Calculations with PBEsol in SIESTA 5.4.2 serve to find the pressure at which the lattice parameter b of Ti8CN3 (P2/m) equals 3.0065 Å within 0.0020 Å. Runs could be performed at 0, 3, 6, 9 and 12 GPa and at no other settings.

The first run, at 6 GPa, gives 3.0142 Å.

The result is too high, and because pressure usually shortens the lattice parameters, the search moves to 12 GPa, where the value is 2.9904 Å.

Drawn through the last two runs, a straight line meets the target at about 7.9 GPa. The next run is at 9 GPa, the nearest setting, and gives 3.0018 Å.

Neither 6 GPa nor 9 GPa, adjacent among the available settings, gives a result within the tolerance, although the target of 3.0065 Å lies between them. The better of the two is 9 GPa, with 3.0018 Å. A straight line through both results meets the target at roughly 7.9 GPa.